Here we search among crystals. There are 14 crystals that contain zinc to choose from. We want a band gap of 2.8 eV (within 0.1 eV). Each calculation uses VASP with SCAN+rVV10 and covers one candidate. Before these calculations, each structure was relaxed with HSE06. Each candidate's mean atomic mass is known in advance. The table gives it:

| candidate | structure | mean atomic mass (u) |
|---|---|---|
| ZnS | P6_3mc | 49 |
| Zn2BeTeSe2 | P3m1 | 71 |
| MgZn2CdS4 | I-42m | 49 |
| ZnSiO3 | R3c | 28 |
| ZnCdCu4Sn2S8 | C2 | 58 |
| ZrZnN2 | P3m1 | 46 |
| ZnSnO3 | R3c | 46 |
| Zn3Hg2Se5 | Imm2 | 99 |
| ZnGeAs2 | I-42d | 72 |
| ZnGeO3 | Pnma | 37 |
| ZnSe | P6_3mc | 72 |
| TaZn2N3 | Cmc2_1 | 59 |
| Zn4Si3GeO12 | R3 | 31 |
| ZnGeO3 | R3c | 37 |

For crystals that contain zinc, past results show a trend. When the mean atomic mass is higher, the band gap is mostly smaller. We let this guide the search.

Our first calculation is for Zn3Hg2Se5. It gives 0.4 eV.

To bring the value up, the next candidate has a lower mean atomic mass: TaZn2N3 (59 u). The result is 2.7 eV.

We have found the crystal we were looking for. The search is over.